### Finding a target elastic constant C11 within crystals that contain oxygen

Here I try to find, out of 14 crystals that contain oxygen, one whose elastic constant C11 is 82.9 GPa within 9.0 GPa. Each candidate is calculated separately with MACE-MPA-0 in MACE.

I list below the formation energy of each candidate, as known from earlier calculations.

| candidate | formation energy (eV/atom) |
|---|---|
| ZnAl2SnO6 (P-6m2) | -1.947 |
| Sr2ZrHfO6 (P4/m) | -3.464 |
| LaYAl2O6 (P4/mmm) | -3.397 |
| BaSnSO6 (F-43m) | -1.364 |
| ScAl5Ag6O12 (P-31m) | -2.129 |
| ZnCu2O3 (P-3m1) | -0.802 |
| Ba3Zr2TaO9 (P4/mmm) | -3.260 |
| ZnCdGePbO6 (R3) | -1.360 |
| AlAgO2 (I-42d) | -2.022 |
| YGaO3 (R32) | -2.718 |
| KLiTi4O8 (F-43m) | -2.816 |
| Mg3GaInO6 (R3m) | -2.377 |
| HfZnCdSnO6 (R3) | -2.166 |
| Cd4Bi2O (I4/mmm) | -0.207 |

Among crystals that contain oxygen, those with a higher formation energy have mostly shown a lower elastic constant C11 in earlier results. I relied on this when selecting candidates. I start with Sr2ZrHfO6, whose elastic constant C11 comes out at 238.4 GPa. The result is too high. I move to a higher formation energy and try BaSnSO6 (-1.364 eV/atom), which gives 219.0 GPa. Since the value is above the target, I choose Cd4Bi2O, whose formation energy is higher at -0.207 eV/atom. Its result is 78.3 GPa. With this result, the search is complete. This is the crystal I was after.